**Finding the biaxial strain in its plane at which Pt2Se3S (single layer) reaches a target minimum direct gap**

The question: at which biaxial strain in its plane does the minimum direct gap of Pt2Se3S (single layer) reach 1.301 eV, within 0.020 eV? We answer it with PBE calculations in VASP. The available settings are 0, +1.2, +2.4 and +4.8 %. No other values can be run.

The first run is at +1.2 %. It gives 1.425 eV.
The result lies above the target. To see which way to move, we run at +4.8 %. The value there is 1.068 eV.
A straight line through the last two runs reaches the target at about +2.5 %. The nearest available setting is +2.4 %. It gives 1.305 eV.
The result lies within the tolerance, so the search is over.